The task is to find, among 8 crystals of 5 elements, a crystal with a longitudinal speed of sound of 3.29 km/s to within 0.09 km/s. Each candidate is calculated in turn with PET-MAD-S 1.6 in UPET.

Values of the mean nearest-neighbour distance from earlier calculations are available for all candidates and appear in the table that follows.

| candidate | structure | mean nearest-neighbour distance (Å) |
|---|---|---|
| Be2SiSnSb3As | P1 | 2.4019 |
| Ba2Cd2BiAsF2 | P4mm | 2.7489 |
| ScAlCu2SeS3 | P1 | 2.3110 |
| Ga2InB3As2P4 | P1 | 2.1136 |
| Zn2AlAgSe3S | Cm | 2.3713 |
| ZrHfTiRuN4 | Pm | 2.1525 |
| ZrHfTiRuN4 | P2/m | 2.1849 |
| GaInB2Sb2P2 | P3m1 | 2.1712 |

Since earlier results for crystals of 5 elements show a larger mean nearest-neighbour distance mostly accompanying a lower longitudinal speed of sound, the search among them relied on this tendency. The first candidate is ZrHfTiRuN4 (P2/m), whose longitudinal speed of sound comes out as 6.70 km/s. This is too high, so a crystal with a larger mean nearest-neighbour distance comes next: Be2SiSnSb3As, whose mean nearest-neighbour distance is 2.4019 Å. It gives 4.65 km/s. Since the result lies above the target, we turn to a crystal with a larger mean nearest-neighbour distance, namely Ba2Cd2BiAsF2 (2.7489 Å), which yields 3.23 km/s. After three runs, Ba2Cd2BiAsF2 gives 3.23 km/s, which meets the target of 3.29 km/s.